## Finding the pressure at which CrReO6 (P4/mmm) reaches a target mean nearest-neighbour distance

We want a mean nearest-neighbour distance of 1.8279 Å for CrReO6 (P4/mmm), within 0.0010 Å. The setting to change is the pressure. All runs are PBE calculations in VASP 6.6.1. The available settings are 0, 2.5, 5 and 10 GPa. Runs at any other setting are not possible.

We begin with 5 GPa and obtain 1.8427 Å.

From physics we know that pressure usually brings the atoms closer together. The current value is too high, so we move to 10 GPa. The result is 1.8286 Å.

It is within the tolerance. So two runs were enough to reach the target.